I look for the pressure that gives Sr2AlBiO6 (Fm-3m) a volume per atom of 11.94 Å³, within 0.03 Å³. Method: r2SCAN, run in VASP 6.6.1. I can only run the calculation at 0, 3, 6 and 9 GPa.

At 0 GPa the result is 12.58 Å³. The value so far is too high. Since pressure lowers the volume per atom, I moved to 6 GPa, which gave 12.14 Å³.

A straight line through the last two runs reaches the target at about 8.7 GPa. The nearest setting available is 9 GPa, which gives 11.95 Å³. That meets the target of 11.94 Å³, and I end the search.